**Matching a target minimum direct gap among crystals that contain selenium**

The aim is to find, among 13 crystals that contain selenium, one with a minimum direct gap of 1.609 eV, give or take 0.050 eV. Candidates are calculated one by one with LDA in FLEUR. The geometries come from an earlier relaxation with PBE. The mean atomic mass of each candidate is already known and is listed below.

\begin{tabular}{lrr}
\hline
candidate & structure & mean atomic mass (u) \\
\hline
Cd4SeS3 & Cm & 78 \\
LiYSeO & P3m1 & 48 \\
Zn2SeS & P-4m2 & 60 \\
Zn2Cd2TeSe3 & Fmm2 & 90 \\
Pb5SeS4 & Immm & 124 \\
ZnCd2TeSe2 & P3m1 & 96 \\
SnPb2Te2Se & P-3m1 & 145 \\
BaCu2Se2 & I4/mmm & 84 \\
AlAgSe2 & I-42d & 73 \\
Pb2SeS & Pmmm & 131 \\
Pb2SeS & R-3m & 131 \\
MgCd2Te2Se & P3m1 & 97 \\
Ca2SeS & P-6m2 & 48 \\
\hline
\end{tabular}

In earlier results for crystals that contain selenium, a smaller minimum direct gap mostly came with a higher mean atomic mass, so the mean atomic mass serves as a guide.

First up is MgCd2Te2Se, which gives 0.257 eV. Below target. Next is LiYSeO, chosen for its lower mean atomic mass (48 u), and it gives 1.575 eV. This is the crystal we were looking for, found after two runs.